The volume per atom of 11 crystals of space group C2/m is computed candidate by candidate at the LDA level in VASP 6.6.1 until a value of 10.53 Å³ within 0.40 Å³ is obtained. The mean atomic mass of each candidate, known beforehand, is listed below.

| candidate | mean atomic mass (u) |
|---|---|
| ZrHfCo2Ni2Si4 | 62 |
| Cr3Fe2 | 54 |
| In2Ge2O7 | 44 |
| Sc2Al2InN5 | 33 |
| ZrHf3O8 | 63 |
| Li2MnO3 | 19 |
| HfPbH6 | 49 |
| WMoSi4 | 65 |
| HfTi2 | 91 |
| Hf2Ta3 | 180 |
| TiIr3O8 | 63 |

Among crystals of space group C2/m, a larger volume per atom has mostly been found together with a higher mean atomic mass in earlier work. The selection is guided accordingly.

The first candidate, Li2MnO3, yields a volume per atom of 7.78 Å³. The result lies below the target, and the next candidate is therefore Cr3Fe2, whose mean atomic mass is higher at 54 u. A value of 10.56 Å³ is obtained. This crystal is therefore the one sought, and the search was ended after two runs.